Using r2SCAN in VASP 6.6.1, we search for the biaxial strain in the (110) plane at which the mean nearest-neighbour distance of Sn (diamond) equals 2.846 Å to within 0.001 Å. The only settings at which we can run the calculation are 0, +0.75, +1.5 and +2.25 %.

The first run, at 0 %, gives 2.844 Å. So far the result is too low. Physics tells us that stretching a crystal usually moves its atoms apart, and following that hint we move to +1.5 %, where the value comes out at 2.856 Å. Because the target sits between the results at 0 % and +1.5 %, we next try +0.75 %, between those settings, and find 2.850 Å. The target of 2.846 Å falls between the results for 0 % and +0.75 %, two adjacent settings, and neither is close enough to count. We therefore report the closer one, 0 %, with 2.844 Å, and note that a linear estimate puts the target at about +0.25 %.